The aim is to establish, by PBEsol calculations in Quantum ESPRESSO 7.5, the biaxial strain in the (001) plane at which the mean nearest-neighbour distance of PdPt3Si2Ge2 (Pm) equals 2.462 Å to within 0.001 Å. The settings that can be calculated are 0, +1, +2 and +3 %. Values in between cannot be run.

The first run, at 0 %, gives 2.452 Å.

The result stands too low, and stretching a crystal usually moves its atoms apart. On that basis +2 % is chosen next and gives 2.462 Å.

This meets the target of 2.462 Å within tolerance. The search is complete after two runs.